We looked for a crystal among 13 films with (11-20) faces whose surface energy is 0.680 J/m², within 0.080 J/m², calculating one candidate at a time using r2SCAN in the unnamed code.

The table lists the mean nearest-neighbour distance of the candidates, as obtained in earlier calculations.

```
candidate	crystal structure	film	mean nearest-neighbour distance (Å)
Y2ZnNiO6(11-20)	R-3	10.9 Å	1.9426
Ce2AsN(11-20)	R-3m	3.8 Å	2.3823
In2S3(11-20)	R-3c	6.6 Å	2.5048
ThHg2(11-20)	P6_3/mmc	7.2 Å	3.0593
AlGa4As5(11-20)	R3m	8.0 Å	2.4320
Al2GaIn2P5(11-20)	R3m	6.0 Å	2.3748
TiV2C2(11-20)	R-3m	8.8 Å	1.9754
MgS2(11-20)	R-3m	10.0 Å	2.2333
Sc4GaPt3(11-20)	R-3m	4.6 Å	2.6662
NaMoO2(11-20)	R-3m	7.1 Å	2.1036
LiTaO3(11-20)	R3c	5.1 Å	1.8596
AuPtSn2(11-20)	P-3m1	8.6 Å	2.7006
Sc3AlN4(11-20)	R-3m	6.2 Å	1.9950
```

Earlier data on films with (11-20) faces point the way here. Those with a larger mean nearest-neighbour distance mostly show a lower surface energy. The search begins with In2S3(11-20), which gives 0.513 J/m². Too low, so we looked for a smaller mean nearest-neighbour distance. The choice is AlGa4As5(11-20), whose mean nearest-neighbour distance is 2.4320 Å, and the result is 0.736 J/m². This crystal is the one we were looking for, so the search stops here.